At which biaxial strain in the (110) plane does GaAlN2 (P-4m2) reach a volume per atom of 11.030 Å³, within 0.008 Å³? This is determined by calculations with PBE in VASP. The permitted settings are -1.5, -1, -0.5 and 0 %. No other values can be requested.

Starting value: 11.196 Å³ at 0 %. The current value is too high. Since stretching a crystal usually gives it more volume, the next setting is -1 %, which gives 11.085 Å³.

A straight line through the last two runs reaches the target at about -1.50 %. The nearest available setting is -1.5 %, which gives 11.027 Å³. This value meets the target within the tolerance, and the search is finished after three runs.